Candidates: 14 crystals of four elements. Wanted: a mean nearest-neighbour distance of 2.0840 Å, allowing 0.0200 Å. Each is calculated in turn with PBEsol in the unnamed plane-wave code.

Before starting, the mean atomic mass of each crystal is available, as follows.

```
candidate    structure  mean atomic mass (u)
Al3Ga4InAs8         Pm                  67.1
AlInBSb3            Cm                  86.3
ZnAg2GeTe4         I-4                 108.0
BaSrHf2O6         Imm2                  67.8
V2WCN2            Amm2                  54.3
AlGa2Au3O6        C2/m                  71.1
Zr3Hf2NbN6        P3m1                  67.3
Sr2RuGeO6         I4/m                  44.5
TaNbVC3           I4mm                  60.1
KNa2AuO2          I4mm                  52.3
HfNb2CN2          P3m1                  67.4
Rb2KNb3O9         P3m1                  42.2
WMoSiGe3            Cm                  87.6
MnFe2Ni6Pt3       Pmm2                  92.0
```

Past results for crystals of four elements: where the mean atomic mass is higher, the mean nearest-neighbour distance is mostly larger too. Choosing candidates on that basis. Started with HfNb2CN2. Its mean nearest-neighbour distance comes out at 2.2114 Å. Too high, so next a crystal with a lower mean atomic mass: V2WCN2 (mean atomic mass 54.3 u), which gives 2.0905 Å. This is the crystal sought (target 2.0840 Å). Search stopped after two runs.